Finding the biaxial strain in the (001) plane that gives NbW2Mo2 (Fmm2) a chosen in-plane stress

This search asks which biaxial strain in the (001) plane gives NbW2Mo2 (Fmm2) an in-plane stress of -6.93 GPa, with a tolerance of 0.70 GPa. The answer comes from a series of calculations with PBEsol in VASP. Only -1.5, -0.75, +0.75 and +1.5 % are available as settings for the runs, and any answer must be chosen from among them.

Our first calculation, at +1.5 %, yields 6.28 GPa. Because the current value is too high, we need to push it the other way. Here a basic physical fact helps: more stretching needs more tensile stress. Following it, we choose -0.75 % and obtain -3.49 GPa. The last two runs define a straight line that crosses the target at around -1.54 %. At -1.5 %, the closest setting to that, the result is -7.29 GPa. We have found the setting we were looking for: -1.5 % gives -7.29 GPa, which meets the target of -6.93 GPa after three runs.